# Density of Ga2TeSe (P3m1) as a function of biaxial strain in the (0001) plane

At which biaxial strain in the (0001) plane does the density of Ga2TeSe (P3m1) reach 5.115 g/cm³, within 0.020 g/cm³? Calculations with PBE+D3(BJ) in GPAW 26.7.0 answer this. Values are available at -2.4, -1.2, 0, +1.2 and +2.4 %. Other settings have no entries.

First run: at 0 %, 5.283 g/cm³.

So far the result is too high. We know that stretching a crystal usually lowers its density. This points to +1.2 %, which gives 5.203 g/cm³.

A linear estimate places the target at about +2.5 %. So the next run is at +2.4 %, which gives 5.125 g/cm³.

Result: +2.4 %, with 5.125 g/cm³. This meets the target. The search used three runs.

Below is the full list of runs, in the order they were made.

| strain (%) | density (g/cm³) |
|---|---|
| 0 | 5.283 |
| 1.2 | 5.203 |
| 2.4 | 5.125 |